Among 12 point defects in crystals that contain antimony, I looked for one with a defect formation energy of -0.6 eV, within 0.1 eV, calculating the defect formation energy with PET-OMat-S+D3(BJ) in UPET 0.3.1 for one candidate at a time. From earlier calculations, the maximum shift of a host atom of every candidate is already known. The values are as follows.

```
candidate,crystal structure,defect,max. shift of a host atom (Å)
Al3GaBiSb3,Pmm2,"Sb-on-Bi antisite, cell of 32 atoms",0.06
Li7SbO6,R3,"Li vacancy (site 3 of 3), cell of 27 atoms",0.31
In5SbAs2P2,R3m,"P-on-As antisite (site 2 of 2), cell of 30 atoms",0.07
MgZnGe2Sb4,I-4,"Ge vacancy (site 2 of 2), cell of 31 atoms",0.62
Ga5InSbAs5,P3m1,"As-on-Ga antisite (site 5 of 5), cell of 36 atoms",0.15
GaInSbAs,Pmm2,"As interstitial, cell of 33 atoms",1.28
Al3In3Sb4As2,P3m1,"Al-on-In antisite (site 1 of 3), cell of 48 atoms",0.18
ZrCdSb2,P3m1,"Zr vacancy, cell of 35 atoms",0.22
Sb4Te3Se2S,–,"Sb vacancy (next to 2 S, 3 Se and 1 Te), sheet, cell of 19 atoms",0.39
Sb2TeSe2,R3m,"Sb interstitial, +2% biaxial strain in the (0001) plane, cell of 36 atoms",1.13
Al5GaSb4P2,Cm,"Ga interstitial, cell of 37 atoms",0.12
Y4Bi3Sb,Pm-3m,"Sb-on-Bi antisite, cell of 32 atoms",0.03
```

For point defects in crystals that contain antimony, earlier results indicate that the defect formation energy is mostly higher where the maximum shift of a host atom is larger. The choice of candidates followed this. The search began with the Sb interstitial in Sb2TeSe2, which gave 1.9 eV. This value is too high. A smaller maximum shift of a host atom was called for, so I chose the Sb vacancy in Sb4Te3Se2S, at 0.39 Å, which gave 1.8 eV. As the value was too high, I moved to the Sb-on-Bi antisite in Al3GaBiSb3, whose maximum shift of a host atom of 0.06 Å is smaller. It gave -0.5 eV. The search can stop here, as this crystal matches the target value, -0.6 eV.